We sought, among 11 crystals of space group R3m, a crystal with a shear modulus of 33.0 GPa to within 0.7 GPa. Candidates were calculated one after another with Stillinger-Weber using LAMMPS. Earlier calculations provide the mean nearest-neighbour distance for all candidates, as summarised below.

| candidate | mean nearest-neighbour distance (Å) |
|---|---|
| Zn3Hg2Se3S2 | 2.456 |
| Zn3CdSe2S2 | 2.404 |
| Zn3Cd2TeS4 | 2.432 |
| ZnHg7Te5Se3 | 2.683 |
| Hg2TeSe | 2.677 |
| Zn3Cd2Se4S | 2.456 |
| Cd2TeS | 2.613 |
| Cd3Hg2Te5 | 2.801 |
| Hg5Te4Se | 2.745 |
| Zn4CdTeSe4 | 2.500 |
| Hg5Te3Se2 | 2.698 |

Earlier results establish a tendency within crystals of space group R3m: those with a larger mean nearest-neighbour distance mostly have a lower shear modulus. The candidates were chosen with this in mind. For Hg5Te3Se2, the first candidate, the calculation yields 15.8 GPa. To raise the result, we selected a crystal with a smaller mean nearest-neighbour distance: Zn3CdSe2S2, at 2.404 Å. Its calculation yields 33.4 GPa. With the tolerance met, this crystal is identified as the one sought.